Which of these 12 crystals of space group R3m has an elastic constant C33 of 259 GPa, to within 10 GPa? To find out, we calculate the elastic constant C33 for one candidate at a time, using PET-MAD-S 1.6 in UPET.

Before we begin, it helps to look at the volume per atom of each candidate. The values come from earlier calculations and are shown below.

<table>
<tr><th>candidate</th><th>volume per atom (Å³)</th></tr>
<tr><td>Al4Sb3As</td><td>27.85</td></tr>
<tr><td>BeGeAs2</td><td>19.97</td></tr>
<tr><td>TiNbAlC</td><td>14.23</td></tr>
<tr><td>Mg2ZnHgTe4</td><td>32.83</td></tr>
<tr><td>Si4GeSn3C8</td><td>12.67</td></tr>
<tr><td>Al2TeC</td><td>19.23</td></tr>
<tr><td>MgSnN2</td><td>14.11</td></tr>
<tr><td>Cd5TeS4</td><td>27.09</td></tr>
<tr><td>TiNbSiC</td><td>13.46</td></tr>
<tr><td>Mg3Cd4Te6Se</td><td>33.62</td></tr>
<tr><td>Si6SnPb</td><td>23.97</td></tr>
<tr><td>Al7Sb6As</td><td>28.57</td></tr>
</table>

Earlier results for crystals of space group R3m show that those with a larger volume per atom mostly have a lower elastic constant C33. We can use this to guide our choice among the candidates.

To begin, we calculate Cd5TeS4 and obtain an elastic constant C33 of 84 GPa.

Since the value is too low, a crystal with a smaller volume per atom is chosen next. This is MgSnN2, with 14.11 Å³, and it gives 254 GPa.

The calculation for MgSnN2 gives 254 GPa, which is close enough to 259 GPa. We are done after two runs.